**Finding the biaxial strain in the (010) plane that gives MgTa2SnO8 (Amm2) a chosen effective electron mass**

For MgTa2SnO8 (Amm2), the task is to locate the biaxial strain in the (010) plane that gives an effective electron mass of 1.10 mₑ, with a tolerance of 0.01 mₑ. The runs are done with r2SCAN in VASP. The crystal structures used here had been relaxed beforehand with PBE. The calculations can only be run at the following settings: -1, -0.5, 0, +0.5 and +1 %.

At 0 %, the starting point, the result is 1.08 mₑ. We are below the target, and with only one run the way forward is not clear. At -1 % the value is 1.03 mₑ. A straight line through the last two runs reaches the target at about +0.40 %. The nearest setting available is +0.5 %, which gives 1.10 mₑ. This is within the tolerance of the target, so the search ends here.